The aim here is to find the share of In replaced by Al at which the lattice parameter c of GaIn2Te3 (C2/m) comes to 12.06 Å, within 0.02 Å. Each step is a PBEsol calculation run in GPAW 26.7.0. Since calculations could be done at 0, 25, 50, 75 and 100 % only, the question must be answered among these values.

Starting at 100 %, we find 11.62 Å. Too low at the outermost setting: the remaining candidates all lie on one side. Moving to 50 %, we obtain 11.91 Å. A straight line through the last two runs reaches the target at about 24 %. The nearest available setting is 25 %, which gives 11.96 Å. The step helped but was too small, so we continue to 0 % and find 12.06 Å. This is within the tolerance, so the search ends here.